At which share of Si replaced by Sn does the lattice parameter c of Si3Ge3N8 (C2) reach 6.837 Å, within 0.030 Å? This section answers the question with PET-MAD-S 1.6 calculations in UPET 0.3.1. Calculations are available only at 0, 33.3, 66.7 and 100 %.

A first calculation at 100 % yields 7.259 Å.

A value that is too high at the extreme setting of the range leaves only one direction open. The search continued with 33.3 % and obtained 6.841 Å.

This satisfies the tolerance around the target 6.837 Å, and the search concludes after two runs.